To find an ionisation energy of 4.52 eV, within 0.07 eV, among 8 films with (110) faces that contain nitrogen, we evaluate the candidates one at a time with PBEsol in VASP 6.6.1.

Earlier calculations give the mean nearest-neighbour distance of each candidate, as the table below lists.

```
candidate        crystal structure                     film  mean nearest-neighbour distance (Å)
Li4PC2N3(110)                 Amm2                    6.0 Å                               1.5859
ScAlIn2N4(110)                   –   9 Å, Al at the surface                               2.1586
AlN(110)                 rock salt                    7.2 Å                               1.9559
Si2N2O(110)                 Cmc2_1                    9.4 Å                               1.6558
Mg2BeSi3N6(110)                  –  10 Å, Be at the surface                               1.7638
Ti2SnBrN3(110)              P4/mmm                    4.3 Å                               2.0926
B3P2N(110)                       –   10 Å, N at the surface                               1.7658
GaAlN2(110)                 P4/mmm                    4.1 Å                               2.0326
```

For films with (110) faces that contain nitrogen, earlier results link a larger mean nearest-neighbour distance to a lower ionisation energy in most cases, and the search relies on this link.

1. We begin with B3P2N(110) and obtain 4.91 eV.
2. Since the value is too high, the search moves to AlN(110), whose mean nearest-neighbour distance is larger at 1.9559 Å. Its result is 4.54 eV.

The search therefore ends with this crystal, after two runs.